**The minimum direct gap of WMoSe2S2 (single layer) as a function of biaxial strain in its plane, and where it meets the target**

At what biaxial strain in its plane does the minimum direct gap of WMoSe2S2 (single layer) come to 1.54 eV, within 0.02 eV? Calculations with PBE+rVV10L in VASP 6.6.1 will settle this. Before these calculations, the structures had been relaxed with a different method, PBE. We should keep in mind that runs can only be made at the following settings: 0, +0.8, +1.6 and +3.2 %.

Starting at 0 %, we find 1.62 eV. With the first run at one end of the range and its value too high, there is only one direction left to search. +1.6 % comes next and yields 1.44 eV. From a linear estimate based on the last two runs, the target should lie near +0.71 %. The run at +0.8 %, as close as the settings allow, gives 1.53 eV. The result is close enough to the target of 1.54 eV, and no further runs are needed.

In order of execution, the runs discussed so far are summarised below.

```
strain (%)	minimum direct gap (eV)
0	1.62
1.6	1.44
0.8	1.53
```